# Choice of strain along [0001] under uniaxial stress for a target band gap of InAlN2 (P3m1)

We search for the strain along [0001] under uniaxial stress that brings the band gap of InAlN2 (P3m1) to 1.65 eV, within 0.02 eV, using G0W0@PBE calculations in VASP 6.6.1. The underlying structures come from a prior relaxation with PBE. The available settings are limited to -1, 0, +1 and +2 %.

We start at 0 % and obtain 1.75 eV. This is too high, and one run does not show which way to go. A second run at +2 % gives 1.52 eV.

A straight line through the last two runs reaches the target at about +0.9 %. The nearest available setting, +1 %, gives 1.64 eV. This lies within the tolerance, and the search is complete.